### Adjusting number of layers to reach a chosen band gap for AuBr (P4_2/ncm)

The question is at what number of layers the band gap of AuBr (P4_2/ncm) reaches 1.806 eV, to within 0.030 eV. It is answered by calculations with PBE+D3 in GPAW. These runs used structures relaxed previously with PBE+D3(BJ). Runs can only be done at 1, 2, 3 and 5 layers. Nothing in between is available.

A first calculation at 5 layers comes out at 1.598 eV.

As the opening run used the end-most setting and the result was too low, the search can only go one way from here. 2 layers gave 1.823 eV.

This meets the target of 1.806 eV to within the tolerance, and the search ends.